Data on HfSeS (P2/m): in-plane stress versus biaxial strain in the (100) plane

The search described below seeks the biaxial strain in the (100) plane at which HfSeS (P2/m) has an in-plane stress of 3.9 GPa, within 0.5 GPa, with every run done with rev-vdW-DF2 in CP2K 2026.2. Runs are available at -3, -1.5, +1.5 and +3 % and at no other settings, which means the setting in question can only be one of these.

The search begins at +1.5 %, where the result is 2.2 GPa.

It is known that more stretching needs more tensile stress. With the current value too low, this pointed the search toward +3 %, and the run there gave 4.2 GPa. That is close enough to 3.9 GPa to fall within the tolerance, and no further runs were needed.